The task in this entry is to find the biaxial strain in the (001) plane at which the density of Al3GaBi4 (P-43m) comes to 6.387 g/cm³, with a tolerance of 0.006 g/cm³. I use PBEsol in GPAW. For this question I am restricted to runs at -1, -0.5, 0, +0.5 and +1 %.

At -1 % the result is 6.471 g/cm³.

The value so far is too high. Since stretching a crystal usually lowers its density, I move to -0.5 %, which gives 6.439 g/cm³.

A straight line through the last two runs reaches the target at about +0.31 %. The nearest setting available is +0.5 %, which gives 6.386 g/cm³.

This result lies close enough to 6.387 g/cm³, and the search ends after three runs.

Below, in order of execution, are all the runs covered in this entry.

```
strain (%)  density (g/cm³)
-1                    6.471
-0.5                  6.439
0.5                   6.386
```